The question is which biaxial strain in the (001) plane brings the density of SrCaTi2O6 (Cmcm) to 4.53 g/cm³ within 0.01 g/cm³. It is answered by runs with PBE in VASP 6.6.1. The available settings are limited to -1, 0, +1 and +2 %.

A first calculation at 0 % yields 4.47 g/cm³. So far the value is too low. It is known that stretching a crystal usually lowers its density. This points to -1 % as the next setting. The result is 4.53 g/cm³. This meets the target of 4.53 g/cm³. The search took two runs.